Using the unnamed code with PBE, the search determines the biaxial strain in the (010) plane at which the density of ZrTiSi2 (Pmn2_1) equals 4.896 g/cm³, within a tolerance of 0.010 g/cm³. Runs are possible only at the following settings: -2, -1, 0, +1 and +2 %.

At -1 %, the starting point, the result is 5.013 g/cm³.

The latest result is too high. The next setting is taken from the side indicated by the fact that stretching a crystal usually lowers its density, so the search proceeds to 0 %, where the value is 4.956 g/cm³.

The linear estimate from the last two runs is about +1.1 %. Taking the nearest available setting, +1 %, the calculation gives 4.899 g/cm³.

Since the result falls inside the tolerance, the search is complete after three runs.